This workflow looks for the number of layers that brings the band gap of WSeS (Pm) to 1.217 eV, allowing a deviation of 0.060 eV, and answers the question with optB86b-vdW calculations in VASP. Structural relaxation was carried out earlier with PBE+D3(BJ), and the relaxed structures served as input for these calculations. Runs are possible only at the following settings: 1, 2, 3 and 4 layers.

Starting at 4 layers, the workflow obtains 0.574 eV. With the starting setting at the edge of what is available and its result below the target, the search can only proceed in one direction. It moves to 3 layers, where the calculation returns 0.903 eV. The value approached the target but did not reach it, so the next run is made further along, at 1 layer, giving 1.785 eV. The target lies between the results at 1 layer and 3 layers, so the next run is at 2 layers, between the two. It gives 1.240 eV. With this, the target of 1.217 eV is met within the tolerance, and no further runs are needed.

The following table gathers the runs from the preceding steps, kept in the order in which they were made.

| layers | band gap (eV) |
|---|---|
| 4 | 0.574 |
| 3 | 0.903 |
| 1 | 1.785 |
| 2 | 1.240 |